# Searching among crystals of space group I-4 that contain oxygen for a given entropy at 298 K

The goal is an entropy at 298 K of 25.7 J/(K·mol of atoms), to within 0.5 J/(K·mol of atoms), among 9 crystals of space group I-4 that contain oxygen. Candidates are calculated one after another with PET-OMAD-S in UPET 0.3.1. Table: mean nearest-neighbour distance of each candidate, from earlier calculations.

| candidate | mean nearest-neighbour distance (Å) |
|---|---|
| BaMo2PbO8 | 1.925 |
| SrMo2PbO8 | 1.912 |
| BaSrMo2O8 | 1.921 |
| BAsO4 | 1.515 |
| BeSO4 | 1.504 |
| SnSiO4 | 1.686 |
| Ba2WMoO8 | 1.941 |
| ZrHfGe2O8 | 1.838 |
| CaMo2PbO8 | 1.903 |

Guide for the choice: in earlier results for crystals of space group I-4 that contain oxygen, the entropy at 298 K was mostly higher where the mean nearest-neighbour distance was larger.

1. BeSO4 comes first and gives 13.2 J/(K·mol of atoms).
2. The result is below the target. We move to a larger mean nearest-neighbour distance and take BaSrMo2O8 (1.921 Å), which gives 24.4 J/(K·mol of atoms).
3. Too low, so next comes a crystal with a larger mean nearest-neighbour distance: Ba2WMoO8, at 1.941 Å. It gives 26.0 J/(K·mol of atoms).

Ba2WMoO8 meets the target with 26.0 J/(K·mol of atoms), after three runs.